## Search over biaxial strain in the (0001) plane for a target basal-plane phonon-limited resistivity at 300 K of PdTe (NiAs type)

The aim was to find the biaxial strain in the (0001) plane at which the basal-plane phonon-limited resistivity at 300 K of PdTe (NiAs type) reached 25.04 μΩ cm, within 0.10 μΩ cm. Each run was a PBEsol calculation in the unnamed code. The calculations could be set up only at the following settings: -0.75, 0, +0.75 and +1.5 %.

The starting point was 0 %, where the value came out as 25.27 μΩ cm.

The result lay above the target, and a second point was needed to find the direction. At -0.75 % the value was 26.21 μΩ cm.

Reversing direction, the next run was made at +0.75 %, giving 24.73 μΩ cm.

Between the adjacent settings 0 % and +0.75 %, the result passed through 25.04 μΩ cm without either value landing within the tolerance. The recorded best was 0 %, with 25.27 μΩ cm. On a straight line between the two results, the target would be reached at about +0.32 %.

The runs described above are collected in the table below, in the order in which they were performed.

```
strain (%)  basal-plane phonon-limited resistivity at 300 K (μΩ cm)
0                                                             25.27
-0.75                                                         26.21
0.75                                                          24.73
```